Which pressure brings the mean nearest-neighbour distance of Si3Ge (C2/m) to 2.3463 Å within 0.0020 Å? PBEsol runs in GPAW decide it. Settings other than 0, 1, 2, 3 and 4 GPa cannot be run.

Run 1, at 0 GPa, gives 2.3631 Å. Pressure usually brings the atoms closer together. With the value too high, this points to 2 GPa, which gives 2.3463 Å. This is within tolerance, and the search ends after two runs.